Tuning the band gap of LuPO4 (I4_1/amd) by changing the pressure

For LuPO4 (I4_1/amd), we looked for the pressure at which the band gap was 6.637 eV, give or take 0.030 eV. We ran PBE+D3 in CP2K 2026.2 at one setting after another. The structures used here came from an earlier relaxation with PBEsol. We restricted ourselves to 0, 3, 6 and 12 GPa, because no calculations could be carried out at any other setting.

As a starting point we chose 0 GPa. The result was 6.067 eV.

We had started at one end of the range, and the result there was already too low. Because no setting lay further out on that side, the search could only continue in the other direction. The next run used 3 GPa and returned 6.229 eV.

A linear estimate from the last two runs put the target near 10.6 GPa. We used 12 GPa, the closest setting we could take, and obtained 6.631 eV.

That result fell within the tolerance of the target, and we ended the search after three runs.